Calculations with GFN1-xTB in tblite serve to determine the pressure at which Rh (hcp) reaches a lattice parameter a of 2.6881 Å, within 0.0010 Å. Calculations can be carried out only at the following settings: 0, 1.5, 3, 4.5 and 6 GPa.

A first run at 0 GPa yields 2.7140 Å. At this stage the value is too high. Given that pressure usually shortens the lattice parameters, 1.5 GPa is the setting to try next, and it gives 2.7071 Å. A straight line through the last two runs reaches the target at about 5.6 GPa. The nearest available setting is 6 GPa, which gives 2.6881 Å. Here the result falls within the tolerance, which concludes the search.